# Solution: picking one of the crystals of space group C2 with a set maximum zone-centre phonon frequency without LO shift

The task is to find, among 14 crystals of space group C2, one with a maximum zone-centre phonon frequency without LO shift of 1192 cm⁻¹ within 40 cm⁻¹. Each candidate is calculated in turn with r2SCAN in the unnamed code. Earlier calculations give the following values of mean nearest-neighbour distance for the candidates.

```
candidate     mean nearest-neighbour distance (Å)
Ga2Cu2Te3S                                  2.413
ZnAg2SiSe2S2                                2.304
Al2Cu2TeS3                                  2.323
Cd2Ge2AsP3                                  2.405
InPSe2S2                                    2.183
TiSi2O6                                     1.639
ZnAu2SiSe2S2                                2.289
Ga3AsP2O12                                  1.623
In2Cu2Te3S                                  2.469
Li2Al2SeS3                                  2.321
ZnCu2SiSe2S2                                2.248
Cu2B2SeS3                                   2.041
B3BiO6                                      1.446
Cd2Sn2AsP3                                  2.548
```

Guide for the choice: in earlier results for crystals of space group C2, the maximum zone-centre phonon frequency without LO shift is mostly lower where the mean nearest-neighbour distance is larger.

Starting with Cd2Sn2AsP3, the result is 337 cm⁻¹. Since the value is too low, the search moves to a smaller mean nearest-neighbour distance. The choice is Ga3AsP2O12 (1.623 Å), which gives 1184 cm⁻¹. Here the crystal meets the target of 1192 cm⁻¹, and no further candidates need checking.